Band gap of YScInN3 (P3m1) as a function of biaxial strain in the (0001) plane

The aim is to find the biaxial strain in the (0001) plane at which YScInN3 (P3m1) has a band gap of 1.266 eV, within 0.004 eV. The band gap is calculated with revPBE in ABINIT. All calculations start from structures relaxed with PBE. The available settings are limited to -3, -1.5, 0, +1.5 and +3 %.

The search begins at −3 %, with a result of 0.953 eV. The value from the first run, at the end of the range, is too low. The search therefore continues on the one remaining side with −1.5 %, which yields 1.107 eV. A linear estimate from the last two runs places the target near 0.0 %. The closest setting that can be run is 0 %, and it gives 1.237 eV. The value moved toward the target without reaching it. A run further on, at +1.5 %, gives 1.265 eV. This run is within the tolerance, and the search concludes after four runs.